The task is to find the biaxial strain in the (100) plane at which MgZnO2 (Pmma) has a minimum direct gap of 2.361 eV, within 0.007 eV. Calculations with PBE+D3(BJ) in GPAW provide the answer. Only the settings -2, -1, 0, +1 and +2 % are available for runs.

A first calculation at +1 % gives 2.380 eV. The value is above the target. A single run gives no direction, so you try 0 % next and get 2.417 eV. Wrong direction: the next run, at +2 %, lies on the other side and gives 2.344 eV. None of the available settings works. The results for +1 % and +2 % enclose the target of 2.361 eV, and both lie outside the tolerance. Of the two, +2 % comes closest with 2.344 eV. A linear estimate places the target at about +1.5 %.